We searched among 11 crystals that contain niobium for one with a density of states near the Fermi level of 0.33 states/eV per atom, within 0.02 states/eV per atom, calculating the density of states near the Fermi level of one candidate at a time with vdW-DF-C09 in SIESTA. We took the crystal structures as previously relaxed with PBE.

The known mean atomic mass of each candidate is given below.

```
candidate,mean atomic mass (u)
NbRuO4 (Cmmm),43.0
TiNbCN (R3m),41.7
NbPb2BiO6 (P4/mmm),81.2
Ta2NbSi6 (C222),69.3
Ti2NbPbO6 (R32),49.2
HfNb4C5 (R-3m),61.0
Sr2NbBiO6 (P4/mmm),57.3
Ba2NbBiO6 (P4/mmm),67.3
NbSnPb2O6 (P4/mmm),72.2
TaNbP2 (P-6m2),84.0
Ba2ZrNbO6 (P4/mmm),55.5
```

Earlier data on crystals that contain niobium showed a higher mean atomic mass mostly paired with a lower density of states near the Fermi level. The next candidate was chosen with this in mind.

A first run was made for NbSnPb2O6, giving 0.30 states/eV per atom.

The value lay below the target, so the search moved to a lower mean atomic mass. For Ta2NbSi6, with 69.3 u, the calculation gave 0.34 states/eV per atom.

The value was close enough to 0.33 states/eV per atom, and the search stopped with this crystal.